Problem: which of 11 crystals of space group P3m1 has a minimum optical phonon frequency of 89.11 cm⁻¹, within 3.00 cm⁻¹? We calculate the minimum optical phonon frequency one candidate at a time, with PBEsol in VASP 6.6.1.

For each candidate, the bulk modulus is known from earlier work. We list them here.

```
candidate,bulk modulus (GPa)
CdHg2Te3,41.85
CuInS2,85.14
Si5Sn,79.08
Al2BSb3,61.54
GaCuAg,113.14
BaTiS3,66.83
AlIn3N4,147.54
YScN2,141.36
MgHg2S3,58.96
NaLi5Bi2,24.55
LuCuS2,89.09
```

For crystals of space group P3m1, earlier results link the bulk modulus to the minimum optical phonon frequency. A higher bulk modulus mostly comes with a higher minimum optical phonon frequency. The search follows this trend. Step 1: calculate YScN2. The result is 225.36 cm⁻¹. Too high. Next comes CdHg2Te3, with a lower bulk modulus of 41.85 GPa. It yields 19.19 cm⁻¹. The linear estimate gives a bulk modulus of 75.60 GPa. The best match left is Si5Sn, at 79.08 GPa. The calculation gives 65.64 cm⁻¹. A straight line through the last two results puts the target at a bulk modulus of about 97.89 GPa. Of the remaining crystals, LuCuS2 comes nearest, with 89.09 GPa. It gives 87.17 cm⁻¹. That is close enough to 89.11 cm⁻¹. This crystal is our answer.